Goal: find the share of Sb replaced by As at which the mean nearest-neighbour distance of BiSb3Te5Se (Cm) reaches 2.786 Å, within 0.020 Å. Calculated with PET-MAD-S 1.6+D3(BJ) in UPET. The available settings are 0, 33.3, 66.7 and 100 %. Nothing in between can be run.

Run 1, at 0 %, gives 2.939 Å. The first run used the setting at one end of the range. Its value was too high. Only settings on one side are left, so 66.7 % is next. It gives 2.818 Å. Step helped, but too small. Continued to 100 %. Value: 2.734 Å. There is no setting that works. 66.7 % gives a result on one side of 2.786 Å, 100 % on the other. Both are outside the tolerance. We keep 66.7 %, with 2.818 Å, as the closest. Between the two, a straight line reaches the target at about 79 %.